### Which of the crystals of space group P-3m1 has the wanted maximum zone-centre phonon frequency without LO shift

Among 9 crystals of space group P-3m1, a crystal with a maximum zone-centre phonon frequency without LO shift of 435.56 cm⁻¹, within 20.00 cm⁻¹, is sought. Each maximum zone-centre phonon frequency without LO shift comes from a PW91 calculation in SIESTA, done one candidate after another.

Each candidate's mean atomic mass is known beforehand and shown in the table below.

```
candidate,mean atomic mass (u)
La2O3,65
Y2O3,45
Mg3Bi2,98
KAgCl2,54
MgHg2N2,91
Sc2BN3,24
Si2Ge,43
YSc2N3,37
Ca2HN,24
```

For crystals of space group P-3m1, earlier results indicate that the maximum zone-centre phonon frequency without LO shift is mostly lower where the mean atomic mass is higher, which informs the choice of candidate.

First, Y2O3 is calculated, giving 495.95 cm⁻¹. Since the result is too high, La2O3 is chosen for its higher mean atomic mass (65 u). It gives 434.56 cm⁻¹. With the target of 435.56 cm⁻¹ met within the tolerance, this crystal is the one that was looked for.